### Finding a target maximum zone-centre phonon frequency without LO shift among crystals of space group P4/mmm

Among 14 crystals of space group P4/mmm, which one has a maximum zone-centre phonon frequency without LO shift of 155.1 cm⁻¹ to within 20.0 cm⁻¹? We calculate the maximum zone-centre phonon frequency without LO shift with PBEsol in GPAW, taking one candidate at a time. For each candidate, the mean nearest-neighbour distance is already known from earlier calculations, and we list it below.

```
candidate  mean nearest-neighbour distance (Å)
Ca2ZrTiO6                                 2.11
AlCoCu2                                   2.47
CoRu2W                                    2.64
Pb2TeS                                    3.09
TaCo2Ag                                   2.60
Ta2IrW                                    2.76
Mn2Al3Co                                  2.51
TaPt                                      2.79
TiIn                                      2.96
Co2IrSi3                                  2.42
HfTiGe2                                   2.63
InTlI2                                    3.56
TaNbC2                                    2.22
Ti2AlCu                                   2.71
```

For crystals of space group P4/mmm, earlier results indicate that the maximum zone-centre phonon frequency without LO shift is mostly lower where the mean nearest-neighbour distance is larger. The choice of candidates follows this trend.

We begin with HfTiGe2, whose maximum zone-centre phonon frequency without LO shift comes out at 262.6 cm⁻¹.

Too high. Following the rule of thumb, we move to a larger mean nearest-neighbour distance and calculate TaPt (2.79 Å), which gives 162.9 cm⁻¹.

This crystal therefore meets the target of 155.1 cm⁻¹ within the tolerance, and the search ends after two runs.